This search varies the pressure for TiPtTe4 (P2/m). The target is a volume per atom of 24.89 Å³, give or take 0.04 Å³. The calculations use LDA in SIESTA 5.4.2. Calculations can be done for 0, 0.5, 1 and 1.5 GPa and for no other setting.

The search begins with a run at 0 GPa, which gives 25.47 Å³. So far the result is too high. Since pressure lowers the volume per atom, the next run uses 0.5 GPa. The result is 25.23 Å³. A straight line through the two latest points suggests 1.21 GPa. Running at 1 GPa, as close as the settings allow, gives 25.01 Å³. A straight line through the last two runs reaches the target at about 1.27 GPa. The nearest available setting is 1.5 GPa. It gives 24.79 Å³. The target of 24.89 Å³ lies between the results for 1 GPa and 1.5 GPa. Neither result is within the tolerance. The closer one is 1.5 GPa, with 24.79 Å³. A straight line between the two results reaches the target at about 1.27 GPa.